**Adjusting the density of Al6AsP5 (P-4m2) by pressure**

The aim is to find the pressure at which the density of Al6AsP5 (P-4m2) reaches 2.663 g/cm³, within 0.006 g/cm³. This is determined by calculations with PET-OMat-S in UPET 0.3.1. Runs can be carried out at 0, 1, 2, 3 and 4 GPa only.

Starting at 0 GPa, the value obtained is 2.545 g/cm³. The present value is too low. As pressure raises the density, the appropriate next setting is 2 GPa. The calculation at this setting gives 2.606 g/cm³. The straight line through the two latest results crosses the target at about 3.9 GPa. Accordingly, the next run is made at 4 GPa, the closest available setting. It gives 2.664 g/cm³. This result is within the tolerance, and the search ends after three runs.